At what biaxial strain in the (001) plane is the density of La2Sb (I4/mmm) 6.54 g/cm³, to within 0.02 g/cm³? We find out with PET-OMat-S calculations in UPET 0.3.1. Runs are possible only at -2, -1, 0, +1 and +2 %.

Starting at 0 %, the calculation returns 6.72 g/cm³. The current result is too high. It is known that stretching a crystal usually lowers its density. This points to +2 %, which gives 6.55 g/cm³. This lies within the tolerance, so the search ends after two runs.